**Dependence of the band gap of KZn4AsO3 (P-6m2) on share of Zn replaced by Mg**

The share of Zn replaced by Mg at which KZn4AsO3 (P-6m2) attains a band gap of 0.450 eV, within 0.010 eV, is sought through calculations with PBE in Quantum ESPRESSO. Results are available solely for 0, 25, 50, 75 and 100 %.

A first calculation at 0 % yields 0.000 eV.

Since the result at the extreme setting was already too low, the search continues on the one remaining side with 50 %, which gives 0.484 eV.

As 0 % and 50 % bracket the target, the intermediate setting 25 % is chosen, with 0.451 eV.

The result matches the target of 0.450 eV within the tolerance, so the search ends after three runs.